At which biaxial strain in the (010) plane does the maximum zone-centre phonon frequency without LO shift of TiSi (Cmmm) reach 337.14 cm⁻¹, within 2.00 cm⁻¹? This question is answered by calculations with PBEsol in VASP. Runs are available at 0, +1.5, +3 and +4.5 % and at no other settings.

We begin at +1.5 % and obtain 350.45 cm⁻¹. Too high so far. To find out which way the value moves, we try 0 % and obtain 364.71 cm⁻¹. According to a straight line through the last two points, the target lies at roughly +2.9 %. At +3 %, the nearest available setting, the value is 338.20 cm⁻¹. Since this is within the tolerance, the search is complete.